The exercise asked at which biaxial strain in the (010) plane the mean nearest-neighbour distance of Zr2TiNbSi2C2 (Pmm2) reached 2.298 Å, within 0.001 Å. Calculations with MACE-MPA-0 in MACE 0.3.16 were used to answer it. The available settings were -0.8, 0, +0.8 and +1.6 %, and no calculations were made between or beyond them.

A first run was made at 0 %. It gave 2.290 Å. At this stage the value was too low. It is known that stretching a crystal usually moves its atoms apart. The search therefore continued with +0.8 %, and the result was 2.294 Å. Treating the last two results as lying on a straight line gave an estimate of about +1.60 %, so the next run was made at +1.6 %, yielding 2.298 Å. The value was within the tolerance of the target, which ended the search.

The table below lists every run described above, in the order in which it was carried out.

| strain (%) | mean nearest-neighbour distance (Å) |
|---|---|
| 0 | 2.290 |
| 0.8 | 2.294 |
| 1.6 | 2.298 |